So we have 12 crystals of four elements to pick from. Target elastic constant C11: 410 GPa, tolerance 20 GPa. Calculations are PET-OMAD-S in UPET, one crystal at a time.

Each candidate has a known formation energy from earlier calculations. They are listed below.

| candidate | structure | formation energy (eV/atom) |
|---|---|---|
| Hf5TaCN5 | P3m1 | -1.67 |
| Hf2NbC2N | I4mm | -1.23 |
| Nb2MoCN2 | P3m1 | -0.73 |
| TiAlAgRu | F-43m | -0.35 |
| LiGaCdPt | F-43m | -0.50 |
| Y6ScGaN8 | R-3m | -1.65 |
| HfTaWN3 | P3m1 | -0.98 |
| Cs2InAuI6 | P4/mmm | -0.94 |
| AlGa3SbP3 | R3m | -0.31 |
| K2HgSnTe4 | I-42m | -0.55 |
| CaSnPN | R3m | -0.39 |
| In3AgAs2Se2 | P-4m2 | -0.28 |

In crystals of four elements, earlier results link the two the other way round. A higher formation energy mostly means a lower elastic constant C11. We let that steer the choice.

For CaSnPN, the elastic constant C11 is 68 GPa. That's our starting point.

Too low. So next we want a lower formation energy. That's Hf2NbC2N, at -1.23 eV/atom. It gives 476 GPa.

A linear estimate from the last two results says: formation energy near -1.09 eV/atom. The nearest candidate left is HfTaWN3, with -0.98 eV/atom. Result: 467 GPa.

Above target. Next is Nb2MoCN2, whose formation energy is higher, at -0.73 eV/atom. We get 414 GPa.

So this is the crystal we were looking for.